# The biaxial strain in the (11-20) plane needed for a chosen density in Mg4Ta2O9 (P-3c1)

The question is at which biaxial strain in the (11-20) plane the density of Mg4Ta2O9 (P-3c1) reaches 6.027 g/cm³, within 0.020 g/cm³. We answer it with r2SCAN calculations in VASP. The available runs are at -2.4, -1.2, 0, +1.2 and +2.4 % only.

Starting from 0 %, we obtain 6.214 g/cm³. The value so far is too high. Since stretching a crystal usually lowers its density, the next setting to try is +2.4 %, and it gives 6.026 g/cm³. This is close enough to 6.027 g/cm³, within the tolerance. The search ends after two runs. Between the runs, a setting of about +2.39 % would hit 6.027 g/cm³ exactly.